We wish to determine the biaxial strain in the (001) plane for which TiWO4 (Cmmm) has a volume per atom of 10.93 Å³, allowing a tolerance of 0.02 Å³. Each trial is a calculation with PBEsol, carried out in Quantum ESPRESSO. Runs may be carried out at -1.5, -0.75, 0, +0.75 and +1.5 %, and at no other settings.

Starting at +0.75 %, we obtain 10.84 Å³. Because stretching a crystal usually gives it more volume, a result that is too low tells us on which side of the current setting to look. The next run uses +1.5 % and yields 10.93 Å³. This lies within the tolerance of the target, and the search ends here after two runs.